For Al4Se3S (P3m1), the question is which biaxial strain in the (0001) plane gives an effective electron mass of 0.74 mₑ, within 0.01 mₑ. Calculations with LDA, run in PySCF, are used to answer it. All structures were first relaxed with PBE+D3(BJ). Only then were the listed properties calculated, with a different method. Keep in mind that runs exist only for -1.5, 0, +1.5 and +3 %, so the answer must be one of these settings.

We begin at +1.5 %, where the calculation gives 0.69 mₑ. Too low so far. A second point is needed to see the direction, and the run at -1.5 % gives 0.81 mₑ. A linear estimate from the last two results puts the target near +0.2 %. We run the closest available setting, 0 %, and obtain 0.74 mₑ. This is within the tolerance, so the search ends here.